Finding the biaxial strain in the (0001) plane at which NaBiS2 (R-3m) reaches a target density

Which biaxial strain in the (0001) plane gives NaBiS2 (R-3m) a density of 4.95 g/cm³, within 0.01 g/cm³? Runs with PBE in VASP are carried out until this is settled. Only the settings 0, +0.75, +1.5 and +2.25 % can be used in the calculations.

At 0 %, the calculation yields 5.03 g/cm³. Because the current value is too high and stretching a crystal usually lowers its density, the setting is moved accordingly. The run at +0.75 % gives 4.99 g/cm³. According to a straight line through the last two points, the target lies at roughly +1.50 %. At +1.5 %, the nearest available setting, the value is 4.94 g/cm³. Since this is within the tolerance, the search is complete.

The following table records each of the preceding runs, arranged in the order in which they were made.

| strain (%) | density (g/cm³) |
|---|---|
| 0 | 5.03 |
| 0.75 | 4.99 |
| 1.5 | 4.94 |